Searching crystals of space group R-3m that contain nitrogen for a target mean nearest-neighbour distance

The search covers 13 crystals of space group R-3m that contain nitrogen. The goal is a mean nearest-neighbour distance within 0.020 Å of 1.964 Å, computed with PET-OMat-S in UPET 0.3.1 for one candidate after another.

The mean atomic mass of each candidate is known in advance and given below.

| candidate | mean atomic mass (u) |
|---|---|
| Zr4VN5 | 49 |
| Ta2N | 125 |
| GaIn3N4 | 59 |
| Zr5CN4 | 52 |
| MgZn3C4N8 | 24 |
| Ce2AsN | 92 |
| ScGaN2 | 36 |
| ScGaIn2N4 | 50 |
| Nb3V2N5 | 45 |
| Zr3Mo2N5 | 54 |
| Zr2Si3GeN8 | 32 |
| Sc3InN4 | 38 |
| Sn2PN | 71 |

Among crystals of space group R-3m that contain nitrogen, a higher mean atomic mass has mostly gone with a larger mean nearest-neighbour distance in earlier results, and the search uses this.

For ScGaIn2N4, the first candidate, the calculated mean nearest-neighbour distance is 2.254 Å. The last result is above the target, so MgZn3C4N8 follows, whose mean atomic mass of 24 u is lower. It yields 1.478 Å. A straight line through the two latest results reaches the target at a mean atomic mass near 40 u. Sc3InN4 has the closest mean atomic mass of the remaining crystals, 38 u, and yields 2.270 Å. A linear estimate from the last two results places the target near a mean atomic mass of 33 u. The closest candidate left is Zr2Si3GeN8, at 32 u, which yields 1.967 Å. This is the crystal the search was looking for. It took four runs.